At which pressure does the entropy at 298 K of GeO2 (rutile) come to 13.85 J/(K·mol of atoms), to within 0.04 J/(K·mol of atoms)? We answer this question with PET-OMAD-S calculations in UPET. Calculations are available only at the following settings: 0, 4, 8 and 12 GPa.

Starting at 0 GPa, we obtain 14.44 J/(K·mol of atoms). The first run was made at the extreme setting, and the value obtained is too high. Only settings on one side remain, so 8 GPa is taken next. It gives 13.84 J/(K·mol of atoms).

This value is close enough to 13.85 J/(K·mol of atoms), and the search is complete after two runs. Interpolated between the runs, the setting for exactly 13.85 J/(K·mol of atoms) is about 7.87 GPa.